**Maximum zone-centre phonon frequency without LO shift across crystals of three elements: search for a target value**

This search goes through 15 crystals of three elements, calculating the maximum zone-centre phonon frequency without LO shift of each in turn with MACE-MPA-0+D3(BJ) in MACE 0.3.16, until one reaches 279 cm⁻¹ within 20 cm⁻¹. From earlier calculations, each candidate has a known mean nearest-neighbour distance:

| candidate | mean nearest-neighbour distance (Å) |
|---|---|
| CoIrSi2 (P2_1) | 2.34 |
| GeTeO4 (Cmmm) | 1.96 |
| GeSnO4 (P-42_1m) | 1.94 |
| YAlS3 (R32) | 2.47 |
| AlCuTe2 (I-42d) | 2.58 |
| YNbO4 (P-4m2) | 2.14 |
| NaPO3 (R-3c) | 1.83 |
| Ag2ICl (P4mm) | 2.71 |
| P2Te2Se (R-3m) | 2.69 |
| YGaN2 (P-4m2) | 2.07 |
| LiBiO3 (R-3c) | 1.95 |
| Li2ReCl6 (R-3) | 2.41 |
| MgGeN2 (P3m1) | 1.88 |
| LiBiCl4 (C2/m) | 2.62 |
| Mg2ZnCl6 (C2/m) | 2.48 |

The choice is guided by earlier results for crystals of three elements: where the mean nearest-neighbour distance is larger, the maximum zone-centre phonon frequency without LO shift is mostly lower.

For NaPO3, the first candidate, the maximum zone-centre phonon frequency without LO shift is 873 cm⁻¹. Too high. Turning to a larger mean nearest-neighbour distance, the next candidate is P2Te2Se (2.69 Å), which gives 273 cm⁻¹. With a result matching 279 cm⁻¹, this crystal is the one looked for. It took two runs.